To find the share of Ga replaced by Tl that gives AlGa (R-3m) a density of 4.716 g/cm³ (within 0.200 g/cm³), I ran MACE 0.3.16 with MACE-MPA-0 at several settings. The calculations can only be done at 0, 25, 50 and 100 %, so those are the values to pick from.

I began with a run at 50 %. It came out at 6.427 g/cm³. That is too high. One run doesn't tell which way to go, so I ran a second one at 25 %. It gave 5.662 g/cm³. Right direction, not far enough. I moved on to 0 %, and got 4.636 g/cm³. This lies within the tolerance of the target. The search took three runs.